Finding the pressure that gives CaMgC2O6 (R-3) a wanted band gap

At which pressure does the band gap of CaMgC2O6 (R-3) reach 5.107 eV, within 0.004 eV? We answer this with PBEsol calculations in VASP 6.6.1. The choice is limited to 0, 3, 6 and 9 GPa, the only settings at which runs can be made.

At 0 GPa, the first result is 5.027 eV. The first result, taken at an end of the range, was too low. That leaves settings on one side only, so we go on with 6 GPa, which yields 5.088 eV. A linear estimate from the last two runs points to about 7.9 GPa, so we run at 9 GPa, the closest setting, and get 5.109 eV. That is close enough to the target of 5.107 eV, and we are done after three runs.

The runs described above appear below in the same order as they were made.

```
pressure (GPa)  band gap (eV)
0                       5.027
6                       5.088
9                       5.109
```